Using VASP 6.6.1 with TPSS, the effective electron mass is calculated for one candidate at a time, to find which of 10 crystals that contain germanium has a value of 0.342 mₑ, within 0.010 mₑ.

For each candidate, the band gap has been calculated before, and the values are given in the table below.

```
candidate          structure  band gap (eV)
Si4GePbN8                R3m          0.943
GeC                      R3m          1.886
Si3GeO8                 Cmmm          3.780
TlGeI3      cubic perovskite          0.457
ZrGeO4                  Cmmm          1.416
SiGe2SnO8               Imm2          1.628
Y2SiGeO7                  Cm          4.710
HfTiGe2O6              Fm-3m          1.771
RbGeI3      cubic perovskite          0.612
Cd2GeSn2O8              C2/m          0.823
```

Previous results for crystals that contain germanium indicate that the effective electron mass is mostly larger where the band gap is larger. This relation guided the search.

The search starts with SiGe2SnO8, which gives 0.235 mₑ.

Since the result is below the target, a crystal with a larger band gap is chosen next. This is GeC, whose band gap is 1.886 eV, and it gives 0.336 mₑ.

This is within the tolerance of the target, so this crystal is the one that was looked for.